At which pressure does the volume per atom of BaCa2Ti3O9 (Cmmm) reach 11.395 Å³ within 0.020 Å³? Determined by calculations with LDA in SIESTA 5.4.2. The available settings are limited to 0, 1.5, 3, 4.5 and 6 GPa.

At 0 GPa: 11.470 Å³. 3 GPa comes next, because the value is too high and pressure lowers the volume per atom. It yields 11.305 Å³.

A straight line through the last two runs reaches the target at about 1.4 GPa. The nearest available setting, 1.5 GPa, gives 11.385 Å³. That matches 11.395 Å³ within tolerance, and the search stops here, after three runs.